# Search over share of Ag replaced by Na for a target lattice parameter a in TaAg2SbO6 (R-3)

The target is a lattice parameter a of 5.5289 Å ± 0.0030 Å for TaAg2SbO6 (R-3). The share of Ag replaced by Na is varied, and each setting is evaluated with SevenNet-0 in SevenNet. Only the settings 0, 25, 50, 75 and 100 % can be used for the runs.

An initial calculation at 0 % resulted in 5.5793 Å. The first run was made at the extreme end of the available settings, and its result was too high. Only settings on one side therefore remain, and 25 % was taken next. It gave 5.5690 Å. This moved towards the target without reaching it. Continuing in the same direction, 50 % gave 5.5578 Å. Since the target was approached but not reached, the setting was taken further to 75 %, where 5.5428 Å was obtained. From a straight line through the last two points, the target is expected at approximately 98 %, so the nearest available setting, 100 %, was used next, giving 5.5277 Å. The target of 5.5289 Å is thereby met within the tolerance, and the search was stopped.

The sequence of runs is reproduced in the table that follows.

```
share replaced (%)   a (Å)
0                   5.5793
25                  5.5690
50                  5.5578
75                  5.5428
100                 5.5277
```